# Comparing selenium-doped crystals against a target substitution energy

Which of 12 selenium-doped crystals has a substitution energy of 5.753 eV, within 0.200 eV? The substitution energy is calculated for one candidate at a time, with MACE-MPA-0+D3(BJ) in MACE.

For each candidate, the change in volume per atom is already available from earlier calculations.

```
candidate   crystal structure                                                                defect  change in volume (%)
Ga4SbAsP2                P3m1                                            Se-doped, cell of 32 atoms                 -1.18
CdI2                   P6_3mc                                            Se-doped, cell of 24 atoms                 -0.63
LiNbO3                    R3c                                            Se-doped, cell of 40 atoms                  4.03
ZrI2Cl2                  P2/c                                            Se-doped, cell of 30 atoms                 -0.67
Al3GaIn2N6               P3m1                                            Se-doped, cell of 36 atoms                  4.16
MgBr2               CdI2 type  Se-doped, −0.5% biaxial strain in the (0001) plane, cell of 27 atoms                  2.16
Sr2TiO4                I4/mmm                                            Se-doped, cell of 35 atoms                  5.81
BiSI                     Pnma                                            Se-doped, cell of 24 atoms                 -1.58
WMo3S8                   Pmm2                                            Se-doped, cell of 24 atoms                  0.77
Al2In4Sb5P               P3m1                                            Se-doped, cell of 36 atoms                 -0.89
As5P                     Aem2                                            Se-doped, cell of 36 atoms                  0.65
Na3InP2O8                C2/m                                            Se-doped, cell of 42 atoms                  4.06
```

For selenium-doped crystals, earlier results suggest that the change in volume per atom and the substitution energy tend to rise together. Candidates with a larger change in volume per atom are therefore expected to have a higher substitution energy.

Calculating Se-doped CdI2 first gives a substitution energy of 1.306 eV.

Too low. A larger change in volume per atom should help, so Se-doped Al3GaIn2N6 (4.16 %) comes next and yields 1.341 eV.

To bring the value up, the search moves to a larger change in volume per atom. With 5.81 %, Se-doped Sr2TiO4 is chosen, and it gives 5.840 eV.

The result is close enough to 5.753 eV, so this crystal is the one the search was looking for.